Dependence of the film height of CrPSe4 (single layer) on the biaxial strain in its plane

The aim is to find the biaxial strain in its plane at which the film height of CrPSe4 (single layer) reaches 3.941 Å, within 0.010 Å. Calculations with PBEsol in Quantum ESPRESSO 7.5 are used to answer this. Calculations are available only at the settings -2.4, -1.2, 0, +1.2 and +2.4 %.

The search begins at 0 %, where the result is 3.808 Å.

A second point is needed, as the value is too low but one run cannot show which way to go. At −1.2 %, the result is 3.873 Å.

A straight line fitted to the previous two runs crosses the target at about −2.5 %. The next calculation uses the closest available setting, −2.4 %, and yields 3.945 Å.

This is close enough to the target of 3.941 Å, and the search stops.